We seek the biaxial strain in the (001) plane at which LuNi4Sn (F-43m) has an in-plane stress of 0.882 GPa, to within 0.200 GPa, and we use PBEsol in VASP to find it. The setting must come from the list -1, -0.5, +0.5 and +1 %, as these are the only values at which a run is possible.

The search opens with a run at -1 %. It yields -2.064 GPa. The value so far is too low. Since more stretching needs more tensile stress, the next run moves to -0.5 %, which gives -1.005 GPa.

The last two runs, joined by a straight line, point to roughly +0.39 %. We choose +0.5 %, the nearest available setting, and find 0.964 GPa. With this value inside the tolerance, the search stops. It takes three runs in all.